# Density of Ti (P6/mmm) as a function of pressure

Target: a density of 4.903 g/cm³ (tolerance 0.020 g/cm³) for Ti (P6/mmm), adjusted through the pressure. Method: PBE, VASP. Calculations are available only at 0, 3, 6 and 12 GPa.

Starting at 0 GPa, the calculation gives 4.659 g/cm³. The result is too low. The side of the next step is fixed by the fact that pressure raises the density, and the run at 6 GPa gave 4.894 g/cm³. With this result inside the tolerance, the search is complete. It required two runs.